**Picking out one of the crystals that contain nitrogen by its band gap**

Goal: find a crystal among 11 crystals that contain nitrogen with a band gap of 1.03 eV ± 0.20 eV. Each candidate gets its own LAK run in VASP.

We already have the mean nearest-neighbour distance for all candidates from earlier calculations:

| candidate | structure | mean nearest-neighbour distance (Å) |
|---|---|---|
| InN | WC type | 2.39 |
| Al5As2N3 | I-4m2 | 2.06 |
| GaAl3N4 | P-43m | 1.91 |
| LaN | rock salt | 2.68 |
| InAlN2 | P-6m2 | 2.07 |
| YSc2Ga2N5 | R3m | 2.23 |
| NbCr2WN2 | P4mm | 2.11 |
| Ti2NbN3 | I4/mmm | 2.13 |
| GaAl3N4 | P-4m2 | 1.91 |
| YAl2N3 | P3m1 | 1.95 |
| Zn3SbN | Pm-3m | 2.33 |

Earlier results for crystals that contain nitrogen show that those with a larger mean nearest-neighbour distance mostly have a smaller band gap. That guides which candidate to try.

I started with InAlN2, which gives a band gap of 1.41 eV.

Too high. Going to a larger mean nearest-neighbour distance, I picked Ti2NbN3 (2.13 Å), which gives 0.00 eV.

A linear estimate from the two most recent results suggests a mean nearest-neighbour distance of approximately 2.09 Å. The nearest remaining candidate is NbCr2WN2, with 2.11 Å, which yields 0.00 eV.

Nothing found after three runs. The goal was 1.03 eV, and the results point to a mean nearest-neighbour distance somewhere between 2.07 Å and 2.11 Å. No candidate left to try sits in that range. The nearest value came from InAlN2, with 1.41 eV.